In this part we want to find the strain along [001] under uniaxial stress at which the Fermi velocity of PtMo (Pmma) reaches 3.92 ×10⁵ m/s, within 0.01 ×10⁵ m/s. To answer this we ran calculations with r2SCAN in VASP 6.6.1. Only the settings -1, -0.5, 0, +0.5 and +1 % were possible for the runs.

We started at 0 % and got 3.99 ×10⁵ m/s. This is higher than we want, and we need a second point to see which way to go. At +1 % we get 4.07 ×10⁵ m/s. Following a straight line through the two latest points, the target should be at roughly -0.88 %. At -1 %, the closest setting available, we get 3.91 ×10⁵ m/s. This is close enough to 3.92 ×10⁵ m/s, and we are done after three runs.